Among 13 films with (100) faces, we look for an ionisation energy of 6.3 eV. A deviation of up to 0.1 eV is accepted. Candidates are calculated one by one with r2SCAN, using the unnamed plane-wave code.

The table lists the mean nearest-neighbour distance for each candidate. These values come from earlier calculations.

```json
[
  {"candidate": "Sc3GaN4(100)", "crystal structure": "I4/mmm", "film": "11.2 Å", "mean nearest-neighbour distance (Å)": 2.1568},
  {"candidate": "Ca2PtO4(100)", "crystal structure": "Pbam", "film": "8.6 Å", "mean nearest-neighbour distance (Å)": 2.0869},
  {"candidate": "In5Sb2P3(100)", "crystal structure": "Imm2", "film": "8.6 Å", "mean nearest-neighbour distance (Å)": 2.5937},
  {"candidate": "Sr2ZrTiO6(100)", "crystal structure": "I4/m", "film": "8.4 Å", "mean nearest-neighbour distance (Å)": 2.0464},
  {"candidate": "SrHfO3(100)", "crystal structure": "Pnma", "film": "11.6 Å", "mean nearest-neighbour distance (Å)": 2.1074},
  {"candidate": "KNa2AsO4(100)", "crystal structure": "I-42m", "film": "14.3 Å", "mean nearest-neighbour distance (Å)": 1.9612},
  {"candidate": "HfO2(100)", "crystal structure": "P4_2/nmc", "film": "5.4 Å", "mean nearest-neighbour distance (Å)": 2.0636},
  {"candidate": "Al2In2S5O(100)", "crystal structure": "C2", "film": "9.1 Å", "mean nearest-neighbour distance (Å)": 2.1920},
  {"candidate": "BaZrO3(100)", "crystal structure": "I4/mcm", "film": "6.0 Å", "mean nearest-neighbour distance (Å)": 2.1201},
  {"candidate": "ZrTiO4(100)", "crystal structure": "Pmma", "film": "5.8 Å", "mean nearest-neighbour distance (Å)": 1.9175},
  {"candidate": "ZnCd2Te3(100)", "crystal structure": "Imm2", "film": "8.9 Å", "mean nearest-neighbour distance (Å)": 2.6762},
  {"candidate": "Si3SnF(100)", "crystal structure": "–", "film": "13 Å, H-capped, F at the surface", "mean nearest-neighbour distance (Å)": 2.1200},
  {"candidate": "Ba2SrS3(100)", "crystal structure": "–", "film": "11 Å, Ba at the surface", "mean nearest-neighbour distance (Å)": 3.0085}
]
```

In films with (100) faces, mean nearest-neighbour distance and ionisation energy mostly move in opposite directions: a larger mean nearest-neighbour distance goes with a lower ionisation energy. Earlier results show this, and we use it here. We start with In5Sb2P3(100). The result is 5.2 eV. Too low. We move to a smaller mean nearest-neighbour distance and pick Sc3GaN4(100), whose mean nearest-neighbour distance is 2.1568 Å. This gives 4.0 eV. For Sc3GaN4(100), the value moved the wrong way. The mean nearest-neighbour distance alone does not decide the result. We continue. Since the result is too low, we choose a crystal with a smaller mean nearest-neighbour distance. This is ZrTiO4(100), at 1.9175 Å. Its result is 6.7 eV. A straight line through the last two results reaches the target at a mean nearest-neighbour distance near 1.9530 Å. The closest candidate still left is KNa2AsO4(100) (1.9612 Å), which gives 6.5 eV. Since the result is too high, we choose a crystal with a larger mean nearest-neighbour distance. This is Sr2ZrTiO6(100), at 2.0464 Å. Its result is 6.3 eV. This crystal meets the target of 6.3 eV. The search ends after five runs.